Which of the films that contain yttrium has the required electron affinity

Using HSE06@PBE in GPAW, we calculate the electron affinity of 9 films that contain yttrium one by one until we find a value within 0.05 eV of 2.31 eV. Keep in mind that the geometries come from an earlier relaxation with PBE. Earlier calculations give the following values of band gap for the candidates:

| candidate | crystal structure | film | band gap (eV) |
|---|---|---|---|
| YAl3N4(010) | Cm | 4.9 Å | 2.6 |
| YAlO3(11-20) | R-3c | 5.3 Å | 5.5 |
| LaYO3(11-20) | P3m1 | 3.8 Å | 4.3 |
| YGa3O6(0001) | – | 9 Å, Y at the surface | 2.9 |
| Y2Si3N4O3(100) | P-42_1m | 7.6 Å | 2.7 |
| Y2Se2S(11-20) | P-6m2 | 8.8 Å | 1.8 |
| YAl6In2N9(11-20) | – | 10 Å, Y at the surface | 2.5 |
| LaLu2YO6(11-20) | – | 8 Å, Y at the surface | 4.2 |
| YNbO4(110) | C2/c | 14.4 Å | 5.5 |

Among films that contain yttrium, a larger band gap has mostly gone with a smaller electron affinity in earlier results, and this guides which candidate to try next.

The first candidate is LaYO3(11-20), and its electron affinity comes out at 1.28 eV. To bring the value up toward the target, we try a smaller band gap. YAl6In2N9(11-20), at 2.5 eV, gives 2.30 eV. This crystal falls within the tolerance of the target, so the search ends with it.